Calculations with VASP at the PBE level are employed to determine the biaxial strain in the (001) plane at which the minimum optical phonon frequency of LiZnP (half-Heusler) equals 207.96 cm⁻¹ within 1.00 cm⁻¹. Because runs can be performed only at -2, -1, 0, +1 and +2 %, the discussion that follows is confined to these settings.

A calculation at -2 % provides the starting value of 228.17 cm⁻¹. A value that is too high at the very end of the range leaves only the settings on one side to be tried, and the search accordingly moved to -1 %, where the result was 225.67 cm⁻¹. The last step went in the right direction but not far enough, so the next run is made further on, at +1 %, giving 216.04 cm⁻¹. A straight line through the last two runs reaches the target at about +2.7 %, and the nearest available setting, +2 %, gives 208.60 cm⁻¹. Since this meets the target of 207.96 cm⁻¹ within the tolerance, the search ended here, having required four runs in all.